At which biaxial strain in the (11-20) plane does the density of NbSiC2 (P3m1) come to 4.87 g/cm³, within 0.01 g/cm³? This was answered with PBE calculations in the unnamed plane-wave code. Runs were possible only at -1.2, 0, +1.2 and +2.4 %.

The first run, at -1.2 %, gave 4.95 g/cm³. The value so far was too high. Since stretching a crystal usually lowers its density, the next run used +1.2 %, which gave 4.79 g/cm³. A straight line through the two latest runs gave about 0.0 % for the target, so the next run was at 0 %, the closest available. It gave 4.87 g/cm³. As this lay within the tolerance, the search stopped here, having used three runs.